Calculations with PBE in CP2K are used to find the thickness of a film with (001) faces at which WSiGe (Cmcm) has a mean nearest-neighbour distance of 2.555 Å, to within 0.001 Å. Calculations are available for 4.6, 6.9, 9.2 and 11.5 Å only.

Starting at 6.9 Å, a value of 2.544 Å is obtained. Too low a value is obtained, so a second run is made at 9.2 Å to establish the direction. The result is 2.555 Å. The target of 2.555 Å is met within the tolerance, and the search is stopped.